This search looks for the biaxial strain in the (10-10) plane at which the minimum direct gap of CuCSN (R3m) comes to 2.65 eV, within 0.02 eV. Each run uses WC in SIESTA. Only the values -3, -2, -1 and 0 % can be sampled in the calculations.

The first run, at 0 %, gives 2.79 eV.

Run one used the outermost setting, and the value came out too high. The remaining settings are all on one side. The search moved to −2 %. This run gave 2.48 eV.

From a straight line through the last two points, the target lies at about −0.9 %. The run at −1 % gives 2.64 eV.

This is within the tolerance of the target. The search ends here.

All runs described above are listed below in the order they were made.

```
strain (%)  minimum direct gap (eV)
0                              2.79
−2                             2.48
−1                             2.64
```